Which of these 11 crystals of space group R3m that contain arsenic has a bulk modulus of 51 GPa, within 2 GPa? We calculate the bulk modulus for one candidate at a time, using PET-OMAD-S+D3(BJ) in UPET.

Earlier calculations give us the volume per atom of every candidate, listed here:

```
candidate    volume per atom (Å³)
Ga7Sb2As5                   23.50
Al4In3As4P3                 23.28
Al2GaIn2As5                 24.20
Ga5As4P                     21.49
In7Sb2As5                   29.01
AlBAsN                      12.09
As2Te2S                     23.02
Al7Sb2As5                   23.83
AlIn4Sb3As2                 29.79
AsP                         17.34
AlB3SbAs3                   16.55
```

Earlier results tell us something useful about crystals of space group R3m that contain arsenic: when the volume per atom is larger, the bulk modulus is mostly lower. This guides which candidate we pick.

1. We start with As2Te2S. Its bulk modulus comes out as 59 GPa.
2. That is too high, so next we try a crystal with a larger volume per atom: Al2GaIn2As5, whose volume per atom is 24.20 Å³. It gives 65 GPa.
3. Al2GaIn2As5 moved us away from the target, which the rule of thumb did not predict. This shows that the volume per atom is only part of the story. We continue the search. Since the result is too high, the next candidate should have a larger volume per atom. We take In7Sb2As5 (29.01 Å³) and get 55 GPa.
4. To bring the value down, we go to a crystal with a larger volume per atom: AlIn4Sb3As2, at 29.79 Å³. This gives 52 GPa.

This is close enough to 51 GPa: AlIn4Sb3As2 gives 52 GPa. In total, we made four runs.